The task is to find a crystal with a volume per atom of 28.3 Å³ among 11 crystals of space group P3m1. A result within 0.7 Å³ counts. We run PET-MAD-S 1.6 in UPET 0.3.1, one candidate at a time. The table below lists the mean atomic mass of each candidate. These values are already known.

| candidate | mean atomic mass (u) |
|---|---|
| TaMo2CN2 | 68.8 |
| Zn3CdTe4 | 102.4 |
| Ge2SnPb3 | 147.6 |
| Al2GaSb3 | 81.5 |
| InCuNF | 52.8 |
| AlIn3SbAs3 | 89.7 |
| Zn2Be2SeS3 | 40.5 |
| AlGaInAs3 | 72.7 |
| Al2Ga3InN6 | 38.5 |
| CdSiAs2 | 72.6 |
| MgPbS2 | 73.9 |

In earlier results for crystals of space group P3m1, mean atomic mass and volume per atom mostly rise together. So we pick candidates by their mean atomic mass.

1. We start with Ge2SnPb3. The result is 34.1 Å³.
2. Above the target, so the next candidate should have a lower mean atomic mass. Zn3CdTe4, at 102.4 u, gives 30.1 Å³.
3. From a straight line through the last two results, we expect the target near a mean atomic mass of 82.1 u. Among those left, Al2GaSb3 is nearest, with 81.5 u. There we get 29.3 Å³.
4. Fit a straight line to the last two points. The target falls at a mean atomic mass of roughly 55.4 u. We pick InCuNF (52.8 u), the nearest one left. We get 15.2 Å³.
5. Draw a straight line through the last two results. It puts the target at a mean atomic mass of about 79.5 u. Of the candidates left, MgPbS2 comes nearest, at 73.9 u. It gives 28.3 Å³.

This crystal is the one we were looking for.